## Locating a given minimum direct gap among crystals that contain sulfur

Calculations with TM in VASP are used to find, among 12 crystals that contain sulfur, one whose minimum direct gap equals 0.6 eV within 0.1 eV. One candidate is calculated at a time. The table below lists, for each candidate, the formation energy obtained in earlier calculations.

```
candidate,structure,formation energy (eV/atom)
Al4SeC2S,I-4,-0.4980
Al2Se2S,Cm,-0.8954
Zn2GaCuS4,I-42m,-0.6669
InAgS2,I-42d,-0.4000
ZnS,P6_3mc,-0.7755
ZnS,zinc blende,-0.7770
SiS2,I-42d,-0.7464
LaNbS4,I4_1/a,-1.4169
MgS,wurtzite,-1.4826
Ga2CuPS2,I-4m2,-0.4834
ZnS,wurtzite,-0.7750
Zn2InCuS4,I-42m,-0.6163
```

Earlier results for crystals that contain sulfur show that those with a higher formation energy mostly have a smaller minimum direct gap. This guides the choice of the next candidate.

MgS is taken first. Its minimum direct gap comes out as 3.7 eV. To bring the result down, a crystal with a higher formation energy is chosen, namely InAgS2 at -0.4000 eV/atom, and it yields 0.5 eV. This crystal is the one that was sought, and the search ends here.